Target: density of WMo (CsCl type) equal to 15.07 g/cm³ (tolerance 0.03 g/cm³). Varied: biaxial strain in the (001) plane. Method: LDA, Quantum ESPRESSO 7.5. No runs are provided outside the set -1, 0, +1 and +2 %.

Starting value: 15.27 g/cm³ at 0 %. The current value is too high. Since stretching a crystal usually lowers its density, the next setting is +2 %, which gives 14.88 g/cm³. Fitting a straight line to the last two results puts the target near +1.0 %. The run at +1 %, the closest available setting, gives 15.08 g/cm³. This is within the tolerance, and the search ends.